### Reaching a wanted volume per atom in NbP (I4_1md) by adjusting the pressure

For NbP (I4_1md), we look for the pressure that brings the volume per atom to 15.552 Å³, allowing a deviation of 0.020 Å³, and we do so by running PBEsol calculations in GPAW. We should keep in mind that runs are possible only at 0, 2, 4 and 6 GPa.

The search opens with a run at 4 GPa, which gives 15.250 Å³. We know that pressure lowers the volume per atom. With the current value too low, this points us toward 2 GPa, and the run there gives 15.393 Å³.

A straight line through the last two runs reaches the target at about -0.2 GPa. The nearest available setting is 0 GPa, which gives 15.542 Å³. The result therefore lies close enough to the target of 15.552 Å³, and we stop after three runs.